Which of 13 crystals of three elements has a degree of spin polarisation near the Fermi level of 65 %, within 4 %? We calculated the degree of spin polarisation near the Fermi level with PBE in Quantum ESPRESSO, one candidate at a time. Prior to these calculations, the geometries were relaxed with PBEsol. The mean atomic mass of each candidate is already known and is listed below.

\begin{tabular}{lr}
\hline
candidate & mean atomic mass (u) \\
\hline
Ti2Te2O (P-6m2) & 73.4 \\
VNiAs2 (Pmn2\_1) & 64.9 \\
NbVO4 (I-4m2) & 34.6 \\
AlCo2Ni (C2/m) & 50.9 \\
TiAl3O6 (R3) & 22.5 \\
MnPtSb (half-Heusler) & 123.9 \\
MnFePt6 (P4/mmm) & 160.2 \\
Fe2WB4 (Immm) & 48.4 \\
SrFeO3 (cubic perovskite) & 38.3 \\
CrFe2Si (Heusler) & 47.9 \\
MnCoPt2 (P3m1) & 126.0 \\
In2CoCu (P4/mmm) & 88.0 \\
Sr2VO4 (I4/mmm) & 41.5 \\
\hline
\end{tabular}

Among crystals of three elements, a higher mean atomic mass has mostly been found together with a lower degree of spin polarisation near the Fermi level in earlier results, and the selection of candidates was guided accordingly.

The calculation for TiAl3O6, taken first, gives 100 %. To lower the result, we selected a crystal with a higher mean atomic mass: VNiAs2, at 64.9 u. Its calculation yields 36 %. Linear estimation from the two most recent results points to a mean atomic mass of about 45.7 u. Among the remaining crystals, CrFe2Si, with 47.9 u, is closest and gave 100 %. A straight line through the two most recent results meets the target at a mean atomic mass near 57.2 u. The nearest remaining candidate, AlCo2Ni with 50.9 u, gives 63 %. The result lies within the tolerance, and this crystal is therefore the one sought.